Here I look among 14 crystals that contain antimony for one with a minimum direct gap of 1.122 eV within 0.090 eV, calculating each candidate in turn with LAK in VASP 6.6.1. The geometries come from a prior relaxation with r2SCAN. Known in advance is the mean atomic mass of each candidate, as follows.

\begin{tabular}{lrr}
\hline
candidate & structure & mean atomic mass (u) \\
\hline
ScSbO4 & I-4 & 38.45 \\
Li2AgSbBr6 & Fm-3m & 72.29 \\
In4GeSb2Te & I-42m & 112.88 \\
ScNiSb & half-Heusler & 75.14 \\
Al5InSb6 & P3m1 & 81.69 \\
SrMg2Sb2 & P-3m1 & 75.95 \\
Al5SbAsP3 & R3m & 42.45 \\
FeSb2S4 & Pnma & 61.09 \\
K2AgSbBr6 & Fm-3m & 78.72 \\
Al2SbAs & Pmm2 & 62.66 \\
Ga3In2Sb5 & Imm2 & 104.76 \\
Sn2Sb2Te3S2 & Cm & 103.10 \\
Na2AgSbBr6 & Fm-3m & 75.50 \\
GaSbO4 & C2/m & 42.58 \\
\hline
\end{tabular}

Among crystals that contain antimony, a higher mean atomic mass has mostly gone with a smaller minimum direct gap in earlier results, and this guides my choice.

The first candidate is ScNiSb. Its minimum direct gap is 1.372 eV.

To bring the value down I need a higher mean atomic mass, so I calculate Al5InSb6 (81.69 u) and find 1.101 eV.

That matches the target of 1.122 eV within the tolerance, so I stop here.